We look among 11 crystals of three elements for one with a minimum direct gap of 2.16 eV, within 0.10 eV. The candidates are calculated one after the other with PBE+D3(BJ), using Quantum ESPRESSO.

Earlier calculations give the formation energy for every candidate, as set out in the following table.

```
candidate  structure  formation energy (eV/atom)
NaPBr4          Cmcm                       -0.79
Ga2SeS          P3m1                       -0.64
GaAsP2            Cm                       -0.03
LiH2N           Pccn                       -0.55
Sn3Se4S2          Cm                       -0.42
SnPbP2          P3m1                        0.11
NaGaBr4         Cmcm                       -1.29
Ga4Se3S          R3m                       -0.59
Bi4Te5Se          Pm                       -0.25
ZnGa2S4        P-42m                       -0.83
CdHgI4          C2/m                       -0.69
```

Within crystals of three elements, earlier calculations suggest that a higher formation energy usually comes with a smaller minimum direct gap. That tendency guides which candidate is tried next.

First, GaAsP2 is calculated, giving 0.62 eV. The result is below the target. We therefore move to a lower formation energy and take Ga4Se3S (-0.59 eV/atom), which gives 0.92 eV. As the result lies below the target, the next choice is ZnGa2S4, with a lower formation energy of -0.83 eV/atom. It gives 2.11 eV. This crystal is therefore the one we were looking for, and no further candidates need checking.